This record follows a search for the share of Ge replaced by Sn that brings the band gap of GeSb2Te2Se2 (single layer) to 0.33 eV, within 0.01 eV. All runs used PBE in VASP. Calculations are available only at the following settings: 0, 33.3, 66.7 and 100 %.

The search begins with a run at 33.3 %. The result is 0.46 eV.

Too high. Since one point says nothing about the direction, we make a second run at 100 %, which gives 0.33 eV.

At 100 % we get 0.33 eV, which is close enough to 0.33 eV. The search is finished after two runs.